This entry searches 8 tungsten-doped crystals that contain nitrogen for a substitution energy of 3.603 eV. A deviation of 0.100 eV is accepted. Each candidate is calculated in turn with PET-OMat-S in UPET 0.3.1.

The table below lists one value per candidate. That value is the distance to the site's neighbours, taken from earlier calculations.

<table>
<tr><th>candidate</th><th>crystal structure</th><th>defect</th><th>mean distance to neighbours (Å)</th></tr>
<tr><td>NbCrN</td><td>P4/nmm</td><td>W-doped, cell of 24 atoms</td><td>2.163</td></tr>
<tr><td>HfNbN2</td><td>P-3m1</td><td>W-doped, cell of 32 atoms</td><td>2.195</td></tr>
<tr><td>TiNb2MoN4</td><td>P-3m1</td><td>W-doped, cell of 32 atoms</td><td>2.148</td></tr>
<tr><td>Zr3HfCN3</td><td>Pmmm</td><td>W-doped, cell of 32 atoms</td><td>2.299</td></tr>
<tr><td>NbMoCN</td><td>R3m</td><td>W-doped, cell of 28 atoms</td><td>2.111</td></tr>
<tr><td>HfTiN2</td><td>Pmmn</td><td>W-doped, cell of 32 atoms</td><td>2.227</td></tr>
<tr><td>TaNb2N3</td><td>P-6m2</td><td>W-doped, cell of 24 atoms</td><td>2.210</td></tr>
<tr><td>TiMoN2</td><td>P6_3/mmc</td><td>W-doped, cell of 32 atoms</td><td>2.139</td></tr>
</table>

For tungsten-doped crystals that contain nitrogen, the distance to the site's neighbours and the substitution energy tend to rise together. A larger distance to the site's neighbours usually means a higher substitution energy. The search uses this pattern.

Candidate one is W-doped NbCrN. The calculated value is 1.439 eV. A result that is too low calls for a larger distance to the site's neighbours. The candidate W-doped TaNb2N3 has 2.210 Å. It yields 1.592 eV. The target is higher. Hence W-doped Zr3HfCN3 is tried, whose distance to the site's neighbours is larger at 2.299 Å. Its value is 3.930 eV. The target is lower. Hence W-doped HfTiN2 is tried, whose distance to the site's neighbours is smaller at 2.227 Å. Its value is 3.422 eV. The search ends without a match. The results so far and the rule that guided the search place the wanted distance to the site's neighbours between 2.227 Å and 2.299 Å. No untried candidate has a distance to the site's neighbours in that range. The closest result was that of W-doped HfTiN2, at 3.422 eV.